Locating the biaxial strain in the (100) plane at which B3As2P (Imm2) reached the desired band gap

In this section, the biaxial strain in the (100) plane was sought at which the band gap of B3As2P (Imm2) reached 1.32 eV to within 0.01 eV. The runs were made with r2SCAN in VASP. No settings other than 0, +0.8, +1.6 and +2.4 % could be used for the runs.

The first run, at +2.4 %, gave 1.14 eV. A value that was too low came from the first run, which had used the outermost setting. This left settings on a single side, and the run with +0.8 % that came next gave 1.25 eV.

A straight line through the two most recent runs met the target at roughly −0.22 %. Since 0 % was the nearest available setting, it was taken next. It gave 1.32 eV. With this value inside the tolerance, the search was complete after three runs.